The question is simple to state: what biaxial strain in the (001) plane gives Co3PdPt2O6 (C2/m) a volume per atom of 9.724 Å³, to within 0.040 Å³? Calculations with PBEsol in VASP 6.6.1 provide the answer. I can only run the calculation at the following settings: -2.4, -1.2, 0, +1.2 and +2.4 %.

I begin at +1.2 %, which gives 10.259 Å³. My result is too high at this point. Since stretching a crystal usually gives it more volume, the next setting should be -1.2 %. It gives 9.905 Å³. Fitting a straight line through the two latest runs, I estimate -2.4 %. At -2.4 %, the closest setting available, the value is 9.732 Å³. That is close enough to the target of 9.724 Å³, and I stop after three runs.